The question for TaNb3N4 (C2/m) is this: at which pressure does its lattice parameter b come to 3.069 Å, within 0.001 Å? Calculations with r2SCAN in VASP 6.6.1 will tell us. The only settings at which we can run the calculation are 0, 2.5, 5 and 10 GPa.

Starting at 2.5 GPa, we obtain 3.089 Å. To correct a value that is too high, we use the fact that pressure usually shortens the lattice parameters. It points to 5 GPa as the next setting, for which we find 3.082 Å.

Fitting a straight line to the last two points, we expect the target at about 9.6 GPa, so the next run is at 10 GPa, the nearest available setting. It yields 3.069 Å. The result therefore lies close enough to the target of 3.069 Å, and we stop after three runs.